Selecting from crystals of three elements by their maximum zone-centre phonon frequencies without LO shift

The target is a maximum zone-centre phonon frequency without LO shift of 293 cm⁻¹, with a tolerance of 9 cm⁻¹, and the candidates are 9 crystals of three elements. Their maximum zone-centre phonon frequency without LO shift is calculated one by one with PET-OMat-S in UPET.

Earlier calculations provide the mean nearest-neighbour distance of each candidate, and the table below summarises them.

| candidate | structure | mean nearest-neighbour distance (Å) |
|---|---|---|
| Zr2Rh3Mo | R-3m | 2.6986 |
| SrLi2Ga2 | I4/mmm | 2.7306 |
| Si4Sn3C9 | P3m1 | 1.8594 |
| Na3NbS4 | I-43m | 2.5472 |
| Co6Ni5Cu | P3m1 | 2.4626 |
| TaW2Mo2 | C2/m | 2.7419 |
| NbPbO3 | cubic perovskite | 2.2250 |
| BaMg2P2 | P-3m1 | 2.7675 |
| Al2RhIr | P3m1 | 2.5326 |

Among crystals of three elements, earlier results show that those with a larger mean nearest-neighbour distance mostly have a lower maximum zone-centre phonon frequency without LO shift. This trend guided the choice of candidates.

As a starting point, Na3NbS4 is calculated, giving a maximum zone-centre phonon frequency without LO shift of 405 cm⁻¹.

This is too high, so a crystal with a larger mean nearest-neighbour distance is tried next: Zr2Rh3Mo, whose mean nearest-neighbour distance is 2.6986 Å. It gives 304 cm⁻¹.

By a linear estimate from the last two runs, the target lies at a mean nearest-neighbour distance of about 2.7151 Å. The calculation for the nearest remaining candidate, SrLi2Ga2 with 2.7306 Å, gives 330 cm⁻¹.

The result for SrLi2Ga2 moved away from the target, contrary to the rule of thumb, which shows that the mean nearest-neighbour distance is not the only factor. The search nevertheless continues. With the result too high, BaMg2P2 is chosen next for its larger mean nearest-neighbour distance of 2.7675 Å. It gives 296 cm⁻¹.

This crystal therefore meets the target of 293 cm⁻¹, and no further candidates need to be examined.